The band gap of crystals that contain aluminium: selection of a crystal with the wanted value

The search covers 12 crystals that contain aluminium, with a target band gap of 2.794 eV and a tolerance of 0.100 eV. Calculations are made with HSE06 in VASP, one candidate at a time. The calculations were based on structures previously relaxed with PBEsol.

For each candidate, the known mean atomic mass is given in the following table.

```
candidate       structure  mean atomic mass (u)
InAlN2               C2/m                    42
YScAlN3              Amm2                    34
YScAlInN4            Pmm2                    41
YScAl2N4               Pm                    30
AlGa2Sb2As           Imm2                    81
AlGa2N3            P6_3mc                    35
ScAl3O6             P-3m1                    22
Al2Ga2In4SbAs7       Amm2                    81
Al5BiSb4              R3m                    83
ScAl2GaN4              Cm                    28
Al3Ga5Sb6As2           Pm                    82
Al2GaP3                Cm                    36
```

Among crystals that contain aluminium, a higher mean atomic mass has mostly been found together with a smaller band gap in earlier calculations, and the search is guided accordingly.

1. The first candidate is Al2Ga2In4SbAs7, with a band gap of 0.918 eV.
2. The result is too low. InAlN2, whose mean atomic mass is lower at 42 u, follows and gives 2.802 eV.

This crystal is therefore the one that was sought, and the search ends.